Which of 11 crystals of space group P4/mmm that contain nitrogen has an elastic constant C44 of 104.12 GPa, within 5.00 GPa? To find out, we run MACE-MPA-0 calculations in MACE 0.3.16, one candidate per run.

The table below lists the formation energy of each candidate, known from earlier calculations.

<table>
<tr><th>candidate</th><th>formation energy (eV/atom)</th></tr>
<tr><td>ScV4N5</td><td>−0.629</td></tr>
<tr><td>GdYN2</td><td>−1.691</td></tr>
<tr><td>HfNbCN</td><td>−1.203</td></tr>
<tr><td>HfGeN2</td><td>−0.508</td></tr>
<tr><td>ZrHf3N4</td><td>−1.798</td></tr>
<tr><td>VWN2</td><td>−0.500</td></tr>
<tr><td>Mg6Zn2BN</td><td>−0.042</td></tr>
<tr><td>ZrTi2MoN4</td><td>−1.359</td></tr>
<tr><td>HfTi2NbN4</td><td>−1.579</td></tr>
<tr><td>ScAlN2</td><td>−1.429</td></tr>
<tr><td>ZrNbCN</td><td>−1.145</td></tr>
</table>

We can lean on earlier results here. For crystals of space group P4/mmm that contain nitrogen, a higher formation energy mostly comes with a lower elastic constant C44.

We start with VWN2, whose elastic constant C44 comes out as 10.72 GPa. This undershoots. The search turns to ScAlN2, whose formation energy is lower at −1.429 eV/atom. The result is 177.92 GPa. A straight line through the last two results puts the target at a formation energy of about −1.019 eV/atom. Of the candidates left, ZrNbCN is nearest, at −1.145 eV/atom, and gives 105.04 GPa. So the search ends at ZrNbCN, with 105.04 GPa, after three runs.